### Finding the number of layers that gives WSe2 (R3m) the wanted band gap

For WSe2 (R3m), we search for the number of layers that gives a band gap of 1.67 eV within 0.04 eV, calculating each setting with HSE06@PBE in GPAW. We did not relax the structures again, since they had already been relaxed with rev-vdW-DF2. Keep in mind that calculations are available only at 1, 2, 3 and 5 layers, so the answer has to be one of these settings.

The first run, at 2 layers, gives 1.86 eV. This is too high, and one run does not tell us which way to go. A second run at 1 layer gives 2.20 eV. The direction was wrong. On the other side, at 3 layers, we find 1.65 eV. That is within the tolerance, which ends the search after three runs.